The question for this part of the work was which of 11 crystals that contain indium reaches a Young's modulus of 44.93 GPa, within 9.00 GPa. We answered it with MACE-MPA-0 calculations in MACE, one candidate after another. The mean nearest-neighbour distance of each candidate is known from earlier calculations and is listed in the table below.

```
candidate     structure  mean nearest-neighbour distance (Å)
In3Au              Immm                               2.9741
Sc2AlIn3N6           P1                               2.0325
Al3In2As5          Imm2                               2.5028
In2Ag3Sn         P4/mmm                               3.0785
LiMg6InO8        P4/mmm                               2.0922
AlInSbN             R3m                               2.1702
Y2Sc2AlInN6        P2/m                               2.2701
InTe               Pnnm                               2.8750
AlGa2In2As5          P1                               2.5241
Sc2GaInO6         P-3m1                               2.0812
Zn2Al2GaInO8         Pm                               1.9457
```

The selection was guided by the trend seen earlier for crystals that contain indium, in which a larger mean nearest-neighbour distance mostly comes with a lower Young's modulus.

Our starting point was Y2Sc2AlInN6, for which the calculation gave 270.23 GPa. Since the value lay above the target, the next candidate was In2Ag3Sn, which has a larger mean nearest-neighbour distance of 3.0785 Å, and its calculation returned 14.07 GPa. The last two results, joined by a straight line, suggest a mean nearest-neighbour distance of about 2.9811 Å. The nearest remaining candidate is In3Au (2.9741 Å), for which we found 15.73 GPa. Since the value lay below the target, the next candidate was InTe, which has a smaller mean nearest-neighbour distance of 2.8750 Å, and its calculation returned 25.57 GPa. That was lower than wanted, so the search continued with AlGa2In2As5, which has a smaller mean nearest-neighbour distance at 2.5241 Å. Its result was 67.64 GPa. After five runs, the search closes without finding the crystal it was looking for. The rule behind the search, applied to the results so far, calls for a mean nearest-neighbour distance between 2.5241 Å and 2.8750 Å, but no candidate that remains untried lies within those bounds. Of the crystals computed, InTe came closest, with 25.57 GPa.